Using PBE in SIESTA 5.4.2, we search for the strain along [001] under uniaxial stress that gives GaPt3 (Cu3Au type) a density of 17.438 g/cm³, within a tolerance of 0.010 g/cm³. Only the settings 0, +1.5, +3 and +4.5 % can actually be computed here.

At 0 %, the first result is 17.657 g/cm³.

The current value is too high. From physics, stretching a crystal usually lowers its density, so the search moves on to +1.5 %. The result is 17.600 g/cm³.

Going by a straight line through the two latest runs, the target sits at about +5.8 %. We run at +4.5 % and obtain 17.435 g/cm³.

This lands close enough to 17.438 g/cm³, and we stop.